### Screening crystals of four elements for band gap

We seek, among 11 crystals of four elements, a crystal whose band gap is 1.2 eV to within 0.1 eV. Each candidate is calculated in turn using PBE+D3 in SIESTA.

The candidates and their known mean atomic masses:

| candidate | mean atomic mass (u) |
|---|---|
| AlGa3SbAs3 (Pmm2) | 72.8 |
| BiSb3Te2Se4 (Pm) | 114.5 |
| Ga5InSb3As3 (Cm) | 87.8 |
| Zn6TeSeS4 (R3) | 60.6 |
| ZnCdSeS (P3m1) | 72.2 |
| KNaH2O2 (Pm) | 16.0 |
| BaCaI2F2 (R3m) | 78.2 |
| Zn2GaAgO4 (P2/m) | 46.5 |
| BaCaMg4Bi4 (P2/m) | 111.1 |
| Ga2In2Se3S (Cm) | 79.8 |
| Si2SnS2O4 (P1) | 33.7 |

Among crystals of four elements, a higher mean atomic mass mostly goes with a smaller band gap, according to earlier results. The search uses this rule.

A first calculation, for AlGa3SbAs3, yields a band gap of 0.2 eV. The result is below target, so a lower mean atomic mass is called for. Zn2GaAgO4 has 46.5 u and comes out at 0.6 eV. The result falls short of the target. We therefore choose Si2SnS2O4, whose mean atomic mass is lower (33.7 u), and obtain 1.6 eV. The search stops here after three runs. The rule and the data collected up to this point place the mean atomic mass of the wanted crystal between 33.7 u and 46.5 u, and none of the remaining candidates falls in that range. Of all results, Si2SnS2O4's value of 1.6 eV came closest.